Using GFN1-xTB in tblite 0.8.0, we calculate the mean nearest-neighbour distance of BP (zinc blende) at several settings of the strain along [111] under uniaxial stress, looking for the one that gives 1.9442 Å within 0.0030 Å. Runs are available at -4.5, -3, -1.5 and 0 % and at no other settings.

Our starting point is 0 %, which gives 1.9810 Å.
A value that is too high can be corrected with some basic physics: stretching a crystal usually moves its atoms apart. So we move to −3 %. This gives 1.9447 Å.
This result is close enough to the target, so the search stops after two runs.